The question here is which of 11 crystals of space group R3m that contain phosphorus has a bulk modulus of 67.24 GPa, within 0.60 GPa. The bulk modulus is calculated with GFN1-xTB in tblite, one candidate at a time.

For each candidate, the volume per atom from earlier calculations is as follows.

| candidate | volume per atom (Å³) |
|---|---|
| Al2Ga2BP5 | 19.99 |
| Al4As3P | 21.56 |
| Al3Ga2As3P2 | 22.16 |
| Al4AsP2N | 19.27 |
| Al3In2AsP4 | 23.36 |
| Ga7As2P5 | 22.91 |
| Ga5As2P3 | 23.05 |
| Ga7SbAs5P | 24.51 |
| Ga7As5P2 | 23.53 |
| In7As5P2 | 27.60 |
| Al2Ga5As6P | 23.15 |

The choice is guided by what earlier results show for crystals of space group R3m that contain phosphorus: where the volume per atom is larger, the bulk modulus is mostly lower. First we calculate In7As5P2, which gives 56.56 GPa. The value lies below the target. The next candidate, Ga7SbAs5P, has a smaller volume per atom of 24.51 Å³ and yields 57.76 GPa. Since the value falls short of the target, Al3Ga2As3P2 was taken next because of its smaller volume per atom of 22.16 Å³. The result is 65.29 GPa. Drawing a straight line through the last two results, we expect the target near a volume per atom of 21.55 Å³. Al4As3P, with 21.56 Å³, is the nearest remaining candidate and gives 67.83 GPa. This crystal meets the target of 67.24 GPa, and the search stops after four runs.